Task: find the pressure at which the mean nearest-neighbour distance of MnFeNi6 (P4/mmm) reached 2.47 Å, within 0.01 Å. Calculations were run with MEAM in LAMMPS. Runs were possible only at 0, 2.5, 5 and 10 GPa.

The series began at 0 GPa, with a result of 2.51 Å. Since the value was too high and pressure usually brings the atoms closer together, the setting was moved to 5 GPa. That run gave 2.49 Å.

Fitting a straight line to the last two runs gave about 10.0 GPa. The closest setting on hand, 10 GPa, was run next and gave 2.47 Å. The search ended here, since the result was inside the tolerance. Total: three runs.